### Finding the right biaxial strain in the (0001) plane for a target volume per atom of TaVN2 (P-6m2)

The question here: at what biaxial strain in the (0001) plane does the volume per atom of TaVN2 (P-6m2) reach 9.77 Å³, within 0.03 Å³? We answer it with PBEsol calculations in VASP. Only the settings -2, -1, 0, +1 and +2 % can actually be computed here.

Starting at 0 %, we obtain 9.60 Å³. We are too low at the moment. Recall that stretching a crystal usually gives it more volume. Following that, we try +1 % next, which gives 9.76 Å³. That meets the target, so we stop after two runs.